Runs with HSE06 in VASP 6.6.1 are made on 9 crystals of four elements, one candidate at a time, to find one with a band gap of 3.52 eV to within 0.10 eV. The geometries used here come from an earlier relaxation with PBEsol. Each candidate's mean atomic mass is already on hand and is given in the table below.

| candidate | mean atomic mass (u) |
|---|---|
| HfTiGe2O6 (Fm-3m) | 47 |
| MgZnTeSe (Pmm2) | 74 |
| Ba2ScBiO6 (R-3) | 62 |
| LaCo3B4O12 (R32) | 28 |
| Cs2YAgCl6 (P4/mmm) | 68 |
| SrPbAsI (Pmm2) | 124 |
| HfSi3Ge2N8 (Pm) | 37 |
| ScGaP2O8 (P-4) | 25 |
| BaSrZr2O6 (R3m) | 50 |

Earlier results for crystals of four elements show that those with a higher mean atomic mass mostly have a smaller band gap, which guides the choice here.

The calculation for MgZnTeSe, the first candidate, gives 2.23 eV.

That is too low, so a crystal with a lower mean atomic mass is next: BaSrZr2O6, whose mean atomic mass is 50 u. It gives 4.89 eV.

By a linear estimate the target sits at a mean atomic mass of about 62 u, so the next candidate is Ba2ScBiO6, with 62 u, the nearest of those left. Result: 3.45 eV.

That matches the target of 3.52 eV. Search closed after three runs.